Question: at which strain along [010] under uniaxial stress does the volume per atom of ZrHfTi2Si4Ge4 (C222) come to 16.078 Å³, within 0.020 Å³? I answer it with r2SCAN calculations in VASP 6.6.1. The available settings are -1.5, -0.75, 0, +0.75 and +1.5 %, and nothing in between.

Starting point 0 %. Result: 16.041 Å³. I need to correct a value that is too low. Given that stretching a crystal usually gives it more volume, the setting to try is +0.75 %. It yields 16.118 Å³. Neither 0 % nor +0.75 % is within the tolerance, although the target falls between their results. Closest: 0 %, giving 16.041 Å³. Linear interpolation puts 16.078 Å³ at about +0.36 %.